# Search over pressure for the density of Hf5NbCN5 (P3m1)

Target for Hf5NbCN5 (P3m1): density of 12.98 g/cm³, tolerance 0.03 g/cm³. The setting varied is pressure. Calculations use PBE in Quantum ESPRESSO. Only 0, 4, 8 and 16 GPa are open for calculation.

The first calculation, at 0 GPa, returns 12.61 g/cm³.

Current result: too low. Because pressure raises the density, 8 GPa is the setting to try next. The run gives 12.97 g/cm³. 12.97 g/cm³ at 8 GPa is within tolerance. Search closed after two runs.